At which biaxial strain in the (0001) plane does the density of La2AlFeO6 (R-3) reach 6.277 g/cm³, to within 0.010 g/cm³? Calculations with PBE in the unnamed plane-wave code answer this. Calculations are limited to -1.5, -0.75, 0, +0.75 and +1.5 %.

The search begins at +0.75 %, which gives 6.345 g/cm³. The value so far is too high. Since stretching a crystal usually lowers its density, the next setting is +1.5 %, on the side this points to. It gives 6.280 g/cm³. That is within the tolerance, so the search ends here.